A density of 6.84 g/cm³, within 0.01 g/cm³, is targeted for La2AlFeO6 (Fm-3m) by varying the pressure. All runs were made in the unnamed plane-wave code with r2SCAN+rVV10. It should be kept in mind that calculations are possible at 0, 2.5, 5 and 7.5 GPa and at no other settings.

A first calculation was made at 0 GPa, giving 6.68 g/cm³.

The value so far is too low. Since pressure raises the density, the next run uses 5 GPa, which gives 6.84 g/cm³.

With this, the tolerance is satisfied and the search was stopped.